## Which biaxial strain in the (001) plane gives the target mean nearest-neighbour distance in NaLiSn4As4 (P2/m)

For NaLiSn4As4 (P2/m), the mean nearest-neighbour distance is to be brought to 2.791 Å within 0.002 Å by choosing the biaxial strain in the (001) plane. Runs use PBE in CP2K. The choice is restricted to -1.6, -0.8, 0, +0.8 and +1.6 %.

Starting at 0 %, the value comes out at 2.784 Å.
The value so far is too low. Since stretching a crystal usually moves its atoms apart, the next setting is +0.8 %, on the side this points to. It gives 2.792 Å.
This lies close enough to the target of 2.791 Å, and the search stops after two runs.